## Tuning the volume per atom of W (bcc) by share of W replaced by Fe

Calculations with EAM, performed in LAMMPS 22 Jul 2025, are used to determine the share of W replaced by Fe at which the volume per atom of W (bcc) equals 14.78 Å³ to within 0.20 Å³. Within this study, a crystal can be evaluated at 0, 25, 50 and 75 % only.

The initial setting is 75 %. This gives 12.26 Å³. The first run lay at the limit of the available settings, and its value is too low. Of the settings left, 50 % is taken next. The result is 13.52 Å³.

A linear estimate from the last two runs places the target near 25 %. The closest setting available is 25 %, which yields 14.88 Å³. The target of 14.78 Å³ is thereby met within the tolerance, and the search stops here.

The table that follows lists each of the runs described above, ordered as they were performed.

| share replaced (%) | volume per atom (Å³) |
|---|---|
| 75 | 12.26 |
| 50 | 13.52 |
| 25 | 14.88 |